Which of 12 crystals that contain molybdenum has a formation energy of -0.888 eV/atom, give or take 0.040 eV/atom? To answer this, we calculate the formation energy of one candidate after another, using rev-vdW-DF2 in VASP. For every candidate the volume per atom is known from earlier calculations, and the table below summarises these values.

| candidate | structure | volume per atom (Å³) |
|---|---|---|
| ReWMo2Te8 | Pmm2 | 25.37 |
| TaMoSe2S2 | P3m1 | 19.94 |
| MoCl6 | Im-3m | 33.98 |
| TiMoSe4 | P-6m2 | 21.12 |
| Mo4Se5S3 | Pm | 19.55 |
| MoSn2S6 | R-3 | 21.60 |
| MoSnTe4 | P3m1 | 28.39 |
| ReW2MoS8 | Pmm2 | 17.87 |
| Nb3MoS8 | Pmm2 | 18.98 |
| Mo2Te3Se | Imm2 | 24.24 |
| Nb2Mo2Se7S | P3m1 | 20.91 |
| VWMo2S8 | P-6m2 | 17.68 |

For crystals that contain molybdenum, earlier results suggest that a larger volume per atom mostly goes with a higher formation energy. This trend helps us decide which candidate to try next.

1. We start with ReWMo2Te8, whose formation energy comes out as -0.097 eV/atom.
2. Since we are above the target, the next candidate should have a smaller volume per atom. We choose VWMo2S8, whose volume per atom is 17.68 Å³, and get -1.023 eV/atom.
3. A straight line through the last two results puts the target at a volume per atom of about 18.80 Å³. Of the candidates left, Nb3MoS8 is closest, at 18.98 Å³. It gives -1.160 eV/atom.
4. Against our expectation, the result for Nb3MoS8 moved away from the target, a reminder that the volume per atom is only a rough guide. The search continues. Since we are below the target, the next candidate should have a larger volume per atom. We choose MoSn2S6, whose volume per atom is 21.60 Å³, and get -0.540 eV/atom.
5. From the last two results, a linear estimate gives a volume per atom of roughly 20.13 Å³. Among the candidates left, TaMoSe2S2 is nearest with 19.94 Å³. The result is -0.912 eV/atom.

That makes this crystal the one sought, and no further candidates need to be checked.